Sought is the biaxial strain in the (0001) plane at which ZrHfTeSe3 (P3m1) has a volume per atom of 26.160 Å³, within 0.030 Å³. Calculations with rev-vdW-DF2 in VASP are used. The settings available for runs are limited to -1.5, -1, -0.5 and 0 %.

The calculation at −1 % yields 25.787 Å³.
It is known that stretching a crystal usually gives it more volume. With the current value too low, 0 % was therefore chosen next, and 26.177 Å³ was obtained.
This is within the tolerance, and the search ends.
An exact 26.160 Å³ would correspond to about −0.044 %, as interpolated between the runs.